# Finding a target volume per atom among crystals of three elements

The goal here is to find, among 10 crystals of three elements, one with a volume per atom of 13.1 Å³, within 0.6 Å³. Candidates were calculated one after another with PET-OMAD-S in UPET.

The mean atomic mass of every candidate is already known and is listed below.

| candidate | structure | mean atomic mass (u) |
|---|---|---|
| GaBSb2 | P3m1 | 81 |
| CdSnSe2 | P4/mmm | 97 |
| TaNbSe3 | P2_1/m | 102 |
| BaMgIn3 | I-4m2 | 101 |
| K4TiSe4 | P-43m | 58 |
| HfSi3O8 | C2/m | 33 |
| GaCu6Sn | Pmm2 | 71 |
| CaSb2O6 | P-31m | 42 |
| TlCu4S3 | P4/mmm | 69 |
| Ga2AsN | P-4m2 | 57 |

Earlier data on crystals of three elements point the way here. Those with a higher mean atomic mass mostly show a larger volume per atom.

First in line is GaBSb2. Its volume per atom is 22.7 Å³. That is too high, so a crystal with a lower mean atomic mass comes next: CaSb2O6, with a mean atomic mass of 42 u. It gives 13.4 Å³. This crystal is the one we were looking for, so the search stops here.